Target: a net spin moment per atom of 2.826 μB within 0.060 μB, among 10 crystals with the rock-salt structure. Each candidate is calculated in turn with PBEsol in PySCF.

The density of states near the Fermi level of each candidate is known from earlier calculations:

| candidate | DOS within 0.2 eV of the Fermi level (states/eV per atom) |
|---|---|
| GdN | 0.05 |
| GdP | 0.13 |
| TbS | 1.52 |
| GdAs | 0.13 |
| SmBi | 1.61 |
| EuSe | 0.23 |
| ErP | 7.04 |
| MnO | 0.46 |
| HoAs | 6.96 |
| TbBi | 3.53 |

For crystals with the rock-salt structure, earlier results link a higher density of states near the Fermi level mostly to a smaller net spin moment per atom. The search uses this to choose candidates.

GdN comes first and gives 3.498 μB. To bring the value down, SmBi with a higher density of states near the Fermi level (1.61 states/eV per atom) is calculated next: 2.858 μB. The value falls inside the tolerance, so the search stops with this crystal.